This part concerns SiC (P6_3mc). Using PBEsol calculations in the unnamed code, I search for the biaxial strain in the (0001) plane at which its volume per atom is 10.315 Å³, give or take 0.030 Å³. I have set up calculations at 0, +1, +2 and +3 % only. Settings between these values are not possible.

My first calculation was at +2 %. The result is 10.709 Å³. The value so far was too high. Since stretching a crystal usually gives it more volume, I moved to +1 %, on the side this points to, and obtained 10.521 Å³.

A straight line through the last two runs reaches the target at about -0.1 %. The nearest available setting is 0 %, which gives 10.335 Å³. This result lies within the tolerance, and I ended the search at this point.